### Finding, among crystals of four elements, a crystal that meets a required effective electron mass

We seek, among 11 crystals of four elements, a crystal with an effective electron mass of 1.00 mₑ to within 0.03 mₑ. Each candidate is calculated in turn with PBEsol, using VASP.

Earlier calculations provide the band gap for every candidate, as collected below.

```
candidate   structure  band gap (eV)
K3NaH4S4           P1          3.011
Na2Mg2SbP        P4mm          0.790
Ba2ScTaO6        Pmm2          1.152
ScGaIn2N4          Pm          0.967
La2ScAlO6       P-6m2          3.191
Sc3Al2InN6       P31m          2.120
SiGe2Sn3N8         C2          0.767
Mg4Te2SeS       P-42m          1.686
LaSn2BiO6         R-3          1.094
K4Li4SeS3        I4mm          2.971
CsRbTeSe4          Cm          0.793
```

Earlier results for crystals of four elements show that those with a larger band gap mostly have a larger effective electron mass as well, and this guides the choice among the candidates. Taking Ba2ScTaO6 as the first candidate, we obtain an effective electron mass of 0.47 mₑ. To raise the result, a crystal with a larger band gap is chosen, namely K4Li4SeS3 at 2.971 eV, and it yields 0.32 mₑ. Contrary to the rule of thumb, K4Li4SeS3 takes the result further from the target, which shows that the band gap is not the only factor at work. We continue the search all the same. Since the result falls short of the target, we turn to a larger band gap and take La2ScAlO6, with 3.191 eV, which gives 0.99 mₑ. That agrees with 1.00 mₑ within the tolerance, so this crystal is the one we were looking for.